## Looking through crystals of space group P-3m1 for a given formation energy

I want to find which of 11 crystals of space group P-3m1 has a formation energy of -0.5570 eV/atom, within 0.0090 eV/atom. I calculate the formation energy one candidate at a time with PET-OMAD-S in UPET. The mean atomic mass is already known for every candidate and is listed below.

| candidate | mean atomic mass (u) |
|---|---|
| CdPb2Te3 | 151.6 |
| ZrHf | 134.9 |
| Ta5NbC6 | 89.1 |
| GeSn2S3 | 67.7 |
| CuPtSn2 | 124.0 |
| CaAl2Ge2 | 47.9 |
| PtTeSe | 133.9 |
| GeSn2Se3 | 91.2 |
| In3Pd2 | 111.5 |
| YGa5N6 | 43.5 |
| Sc3Ag2Ir | 90.5 |

For crystals of space group P-3m1, earlier results suggest that the formation energy is mostly higher when the mean atomic mass is higher. I pick the next candidate with this in mind.

My first calculation is for CuPtSn2. The result is -0.3508 eV/atom. Too high, so I move to a lower mean atomic mass and pick Ta5NbC6 (89.1 u). The result is -0.6803 eV/atom. Drawing a straight line through the two most recent results, the target corresponds to a mean atomic mass of roughly 102.2 u. Of the candidates left, In3Pd2 (111.5 u) is nearest, and its result is -0.4980 eV/atom. To bring the value down I go to a lower mean atomic mass: GeSn2Se3 at 91.2 u gives -0.3702 eV/atom. The rule of thumb fails for GeSn2Se3: the result moved away from the target. Clearly the mean atomic mass is not all that matters. I keep searching. To bring the value down I go to a lower mean atomic mass: Sc3Ag2Ir at 90.5 u gives -0.5568 eV/atom. I stopped here, since this crystal fits the target of -0.5570 eV/atom.